Search over pressure for AlGa7N8 (Cm): the minimum direct gap should come to 2.44 eV within 0.01 eV. Calculations: LDA, GPAW 26.7.0. All geometries come from a prior relaxation with r2SCAN. The available settings are 0, 2, 4, 6 and 8 GPa, and no runs can be made at other values.

Initial setting 0 GPa gives 2.28 eV. The first run used a setting at one end of the available range, and its value came out too low. Only settings on one side remain, so the next run uses 2 GPa. It gives 2.35 eV. Drawing a straight line through the last two results gives about 4.6 GPa. 4 GPa is the nearest setting and yields 2.42 eV. The last step moved toward the target but fell short, so 6 GPa is next. It gives 2.48 eV. No available setting is within the tolerance. Between the neighbouring settings 4 GPa and 6 GPa the result passes 2.44 eV, but neither value is near enough. 4 GPa is closer and gives 2.42 eV. Drawing a straight line between the two results gives about 4.7 GPa as the crossing point.